**Finding the share of Cu replaced by Pt that gives CaCu5 (P6/mmm) the lattice parameter c we want**

We run VASP with PBEsol on CaCu5 (P6/mmm) and change the share of Cu replaced by Pt until the lattice parameter c lands on 4.32 Å, within 0.02 Å. The runs are limited to 0, 20, 60, 80 and 100 %, and nothing in between.

We begin with 20 %, which gives 4.13 Å.

We need a higher value but can't tell the direction from one run, so we check 80 %. It gives 4.33 Å. We now hit 4.32 Å within the tolerance, which finishes the search after two runs.